The candidates are 10 crystals of space group Amm2 that contain arsenic. The goal is a lattice parameter a of 4.3127 Å, within 0.0100 Å. Each candidate is calculated separately with r2SCAN+D3(BJ)-ATM in the unnamed code.

The table below gives the known mean atomic mass of each candidate.

| candidate | mean atomic mass (u) |
|---|---|
| GaIn3SbAs3 | 95.09 |
| Ga3InAsN3 | 55.12 |
| In4SbAs2P | 95.23 |
| Ga3InAsP3 | 61.48 |
| Al4SbAs2P | 51.31 |
| GaIn3As3P | 83.74 |
| AlGa2InAs4 | 72.62 |
| Ga3InSb3As | 95.52 |
| GaAl3As4 | 56.29 |
| Ga4SbAs2P | 72.68 |

For crystals of space group Amm2 that contain arsenic, earlier results show a trend. Where the mean atomic mass is higher, the lattice parameter a is mostly larger. The choice of candidates follows this trend.

Candidate one is Ga3InAsP3. It yields 3.9520 Å.

Since the value is too low, the next crystal needs a higher mean atomic mass. GaIn3As3P has a mean atomic mass of 83.74 u. Its calculated value is 4.1872 Å.

This result is too low. The next candidate therefore has a higher mean atomic mass. It is GaIn3SbAs3, with a mean atomic mass of 95.09 u. Its result is 4.3059 Å.

This crystal is the one that was looked for. The search ends here.